Calculations with AM05 in SIESTA 5.4.2 search 12 crystals that contain gallium for a volume per atom of 12.847 Å³, within 0.800 Å³, one candidate at a time.

The following table gives the known mean atomic mass of all candidates.

```json
[
  {"candidate": "Sc2GaInSe6 (P-3m1)", "mean atomic mass (u)": 74.8},
  {"candidate": "SrGaNO2 (P4/mmm)", "mean atomic mass (u)": 40.7},
  {"candidate": "GaIn5Sb6 (Cm)", "mean atomic mass (u)": 114.5},
  {"candidate": "LaGa3Pt (I4mm)", "mean atomic mass (u)": 108.6},
  {"candidate": "GaIn5Sb5As (Cm)", "mean atomic mass (u)": 110.6},
  {"candidate": "ScGaN2 (P3m1)", "mean atomic mass (u)": 35.7},
  {"candidate": "GaAg2Au (P-6m2)", "mean atomic mass (u)": 120.6},
  {"candidate": "AlGa2As3 (Cm)", "mean atomic mass (u)": 65.2},
  {"candidate": "AlGa2Sb3 (I-4m2)", "mean atomic mass (u)": 88.6},
  {"candidate": "GaInN2 (C2/m)", "mean atomic mass (u)": 53.1},
  {"candidate": "CaAl2Ga2 (P-3m1)", "mean atomic mass (u)": 46.7},
  {"candidate": "Ga3InSb2As2 (P3m1)", "mean atomic mass (u)": 89.7}
]
```

Earlier results indicate that, within crystals that contain gallium, the volume per atom is mostly larger where the mean atomic mass is higher. This trend guides the selection.

We begin with Ga3InSb2As2 and obtain 27.570 Å³.

That is too high, so the next candidate has a lower mean atomic mass: ScGaN2, at 35.7 u. It gives 12.909 Å³.

With this result, the search has found the crystal it looks for.